Calculations with r2SCAN+D3(BJ) in the unnamed plane-wave code were used to find the strain along [0001] under uniaxial stress that brings the density of Al2GaInO6 (R3) to 5.744 g/cm³ within 0.007 g/cm³. Within this data set, the setting takes the values -2, -1, 0, +1 and +2 % only.

The search starts at -2 %, with a result of 5.805 g/cm³. It is known that stretching a crystal usually lowers its density. As the value so far is too high, the next run used 0 % and yielded 5.739 g/cm³. The result agrees with the target of 5.744 g/cm³ within the tolerance, so no further runs were made.